Among 9 crystals of three elements, we seek a density of states near the Fermi level of 0.362 states/eV per atom, allowing a deviation of 0.004 states/eV per atom. Calculations with RPBE in Quantum ESPRESSO 7.5 proceed one candidate at a time. A relaxation with r2SCAN precedes these calculations and fixes the crystal structures.

The following table lists the mean atomic mass of each candidate, which is known beforehand.

\begin{tabular}{lrr}
\hline
candidate & structure & mean atomic mass (u) \\
\hline
Ta5WN3 & Cm & 125.62 \\
Ta5NbN3 & Cm & 115.52 \\
HfWN & Cm & 125.45 \\
Au4SnSb & R3 & 171.39 \\
TaNbN2 & P3m1 & 75.47 \\
TiTa5N3 & Cm & 110.52 \\
Ta5VN3 & Cm & 110.86 \\
TiWN & Cm & 81.90 \\
TaVC & P-3m1 & 81.30 \\
\hline
\end{tabular}

For crystals of three elements, previous results indicate that mean atomic mass and density of states near the Fermi level mostly rise together, so that a higher mean atomic mass points to a higher density of states near the Fermi level. This serves as a guide in the search. For TiTa5N3, our first candidate, the calculation yields 0.312 states/eV per atom. This result is too low, so we turn to a crystal with a higher mean atomic mass: Ta5WN3, whose mean atomic mass is 125.62 u. It gives 0.453 states/eV per atom. The last two results, joined by a straight line, point to a mean atomic mass of about 115.87 u. Of the candidates left, Ta5NbN3 (115.52 u) comes closest, and its calculation returns 0.361 states/eV per atom. Here the result agrees with the target of 0.362 states/eV per atom, which identifies this crystal as the one sought.